At what pressure does the volume per atom of HfNiSi (half-Heusler) reach 15.09 Å³, within 0.06 Å³? Calculations with PBEsol in GPAW are used to answer this. The settings open to calculation are restricted to 0, 4, 8 and 16 GPa.

The first calculation, at 0 GPa, yields 15.71 Å³. It is known that pressure lowers the volume per atom. With the current value too high, the appropriate next setting is therefore 4 GPa, giving 15.36 Å³. The straight line through the two most recent results meets the target at about 7.1 GPa. The nearest possible setting is 8 GPa, and it gives 15.05 Å³. This falls within the tolerance of the target, so the search ends.